# Si3Ge3N8 (P-6) with the share of Si replaced by Sn varied to match a required volume per atom

Using PBE in GPAW, we searched for the share of Si replaced by Sn at which the volume per atom of Si3Ge3N8 (P-6) equalled 11.6 Å³ within 0.2 Å³. Only 0, 33.3, 66.7 and 100 % were open to calculation, so the answer had to be chosen from among these values.

At 66.7 %, the first calculation gave 13.7 Å³. The value was too high. Since one run could not tell us the direction, we tried 33.3 % next and obtained 12.8 Å³.

That step moved in the right direction but fell short, so we went on to 0 % and obtained 11.7 Å³. The value was within the tolerance of the target, which ended the search.